**Screening films that contain zinc for ionisation energy**

Calculations with HSE06@PBE in GPAW determine the ionisation energy of 13 films that contain zinc, one at a time, until one comes to 5.71 eV, within 0.07 eV. Structures used here come from an earlier relaxation with r2SCAN.

For each candidate, the band gap is known from earlier calculations:

| candidate | crystal structure | film | band gap (eV) |
|---|---|---|---|
| CaZn2P2(10-11) | P-3m1 | 9.2 Å | 1.820 |
| Zn2CdS3(100) | Cmc2_1 | 17.8 Å | 3.108 |
| ZnTe(110) | zinc blende | 8.6 Å | 2.642 |
| ZnCdHgTe3(11-20) | P3m1 | 9.0 Å | 1.853 |
| CdZnS2(11-20) | R3m | 9.9 Å | 2.874 |
| Zn2BeS3(11-20) | P3m1 | 5.5 Å | 3.560 |
| Zn2TeS(11-20) | R3m | 6.1 Å | 2.689 |
| MgZnTe2(11-20) | R3m | 6.6 Å | 2.667 |
| Zn2BeSeS2(11-20) | P3m1 | 3.7 Å | 4.300 |
| CaZnBiF(100) | P4/nmm | 8.4 Å | 0.551 |
| ZnS(001) | P4_2/mnm | 3.8 Å | 4.373 |
| MgZnSeS(11-20) | P3m1 | 10.0 Å | 3.491 |
| MgZn2Se3(010) | Imm2 | 12.2 Å | 2.945 |

Earlier data on films that contain zinc show that the ionisation energy is mostly higher where the band gap is larger. This holds for films that contain zinc and directs the search.

First, MgZnSeS(11-20) is calculated: 6.68 eV. The result exceeds the target. ZnTe(110), whose band gap is smaller at 2.642 eV, follows and gives 5.69 eV. This crystal meets the target of 5.71 eV, so the search stops here.